# The band gap of crystals of space group I-4m2: looking for a target value

Which of 10 crystals of space group I-4m2 has a band gap of 0.67 eV, within 0.04 eV? To find out, the band gap was calculated for one candidate after another with WC in GPAW 26.7.0. For each of the candidates, the volume per atom is known from previous calculations. These values are given below.

| candidate | volume per atom (Å³) |
|---|---|
| In3Sb2As | 32.23 |
| AlGa2P3 | 20.56 |
| Al3P2N | 16.49 |
| ZnCd2SeS2 | 23.74 |
| In3Sb2P | 31.07 |
| Ga3SbAs2 | 24.83 |
| AlGa2As3 | 23.00 |
| AlGa2Sb3 | 28.76 |
| In2AgAsSe2 | 27.59 |
| SrLiGaP2 | 19.50 |

In earlier results for crystals of space group I-4m2, the volume per atom and the band gap mostly move in opposite directions, with a larger volume per atom going with a smaller band gap, and this guided the choice.

The first candidate is In3Sb2As, and its band gap comes out as 0.00 eV.

Since the result is too low, I moved to Ga3SbAs2, whose volume per atom is smaller at 24.83 Å³, and this gives 0.00 eV.

The value is below the target, so the next candidate has a smaller volume per atom. This is SrLiGaP2 (19.50 Å³), which gives 0.69 eV.

Since this is within the tolerance, the search ended here with the crystal that was being looked for, having needed three runs.